On the pressure at which Fe3NiN (Pm-3m) attains a set volume per atom

At which pressure does the volume per atom of Fe3NiN (Pm-3m) come to 10.370 Å³, within 0.010 Å³? Calculations with MACE-MPA-0, run in MACE, are used to answer this. Runs can be performed at the following settings only: 0, 1.5, 3, 4.5 and 6 GPa.

At 6 GPa, the first result is 10.240 Å³. So far the result is too low. It is known that pressure lowers the volume per atom. The next setting was therefore 4.5 GPa, which gave 10.307 Å³.

A straight line through the last two runs reaches the target at about 3.1 GPa. The nearest available setting, 3 GPa, gives 10.377 Å³. This is within the tolerance of the target, and the search ends.